**Searching among crystals that contain yttrium for a given mean nearest-neighbour distance**

This search looked for a crystal among 13 crystals that contain yttrium with a mean nearest-neighbour distance of 2.32 Å, within 0.03 Å. The mean nearest-neighbour distance was computed one candidate at a time, with PET-OMat-S+D3(BJ) in UPET 0.3.1. The known mean atomic mass of the candidates is listed in the next table.

```
candidate           mean atomic mass (u)
YSc5GaN7 (Cm)                      34.39
Y2Sc2InN5 (R3m)                    45.26
YAl3N4 (P3m1)                      28.23
YAl7N8 (Cmmm)                      24.36
YScIn2N4 (R3m)                     52.44
Y2SeO2 (P-3m1)                     57.76
Cs2YAgCl6 (P4/mmm)                 67.53
YN (rock salt)                     51.46
Y4CdAs4S (R3m)                     79.98
YNbO4 (P2/c)                       40.97
YAlInN3 (C2/m)                     45.45
RbYTeO (Pmm2)                      79.49
Y2Sc3N5 (I4/mmm)                   38.27
```

The choice was guided by earlier results for crystals that contain yttrium, in which a higher mean atomic mass was mostly found together with a larger mean nearest-neighbour distance.

I started with Y4CdAs4S, which gave 2.69 Å.

The value was too high. The next candidate therefore had a lower mean atomic mass: Y2SeO2, with 57.76 u, which gave 2.41 Å.

A linear estimate based on the last two results gave a mean atomic mass of about 50.62 u. The closest remaining candidate, YN at 51.46 u, gave 2.43 Å.

With YN, the value moved away from the target instead of toward it. This showed that the mean atomic mass alone did not decide the result, and the search was continued. Since the result was above the target, I moved to a lower mean atomic mass and took Y2Sc2InN5 (45.26 u). This gave 2.32 Å.

This identified the crystal that had been sought, so no more candidates were checked.